Finding the biaxial strain in the (0001) plane that gives Hf2Ti3C5 (R-3m) a target mean nearest-neighbour distance

At which biaxial strain in the (0001) plane does the mean nearest-neighbour distance of Hf2Ti3C5 (R-3m) reach 2.212 Å, within 0.001 Å? We answer this with a series of PET-MAD-S 1.6 calculations in UPET 0.3.1. Because the runs could be performed only at -1, -0.5, 0, +0.5 and +1 %, the search for the wanted value is restricted to these settings.

A first calculation at +1 % gives 2.237 Å. The value so far was too high. Because stretching a crystal usually moves its atoms apart, the next run used 0 %, which gave 2.225 Å. The straight line through the two latest points crosses the target at about −1.08 %, and the nearest available setting, −1 %, yields 2.212 Å. This meets the target of 2.212 Å within the tolerance, and the search stops.